This search covers 11 crystals of space group Pnma, and the aim is a band gap of 2.824 eV within 0.200 eV. Candidates are calculated one by one with HSE06 in the unnamed plane-wave code. Relaxation of the crystal structures had been done beforehand with PBEsol. The following table gives the mean atomic mass of each candidate, which is already known.

| candidate | mean atomic mass (u) |
|---|---|
| TlHgTe | 177.5 |
| GeTe | 100.1 |
| InTlTe | 148.9 |
| LuCrO3 | 55.0 |
| ScAlO3 | 24.0 |
| RbTlTe | 139.1 |
| CrInO3 | 43.0 |
| LaBO3 | 39.5 |
| KTlTe | 123.7 |
| HfPtSi | 133.9 |
| In2O3 | 55.5 |

Earlier results for crystals of space group Pnma show that those with a higher mean atomic mass mostly have a smaller band gap, and this guides the choice.

A first calculation, for LaBO3, yields a band gap of 6.779 eV. Since the result is above the target, the next candidate has a higher mean atomic mass. The choice is HfPtSi (133.9 u), which gives 0.000 eV. Drawing a straight line through the two latest results gives a mean atomic mass of about 94.6 u. Among the remaining crystals, GeTe (100.1 u) is nearest, with a result of 0.000 eV. The value lies below the target, so the search turns to a lower mean atomic mass and takes CrInO3, at 43.0 u. This gives 2.753 eV. Thus the crystal being looked for is found after four runs.